The question for CaS (rock salt) is at which share of Ca replaced by Sr its transverse speed of sound reaches 3.590 km/s, within 0.050 km/s. We answer it with PET-OMAD-S calculations in UPET. The choice is restricted to the settings we can actually run, which are 0, 25, 50, 75 and 100 %.

The first run, at 75 %, gives 3.112 km/s.

That is too low, and one run does not show which way to move, so the second run goes at 25 %. It gives 3.565 km/s. Good enough: it is inside the tolerance band around 3.590 km/s, so no further runs are needed.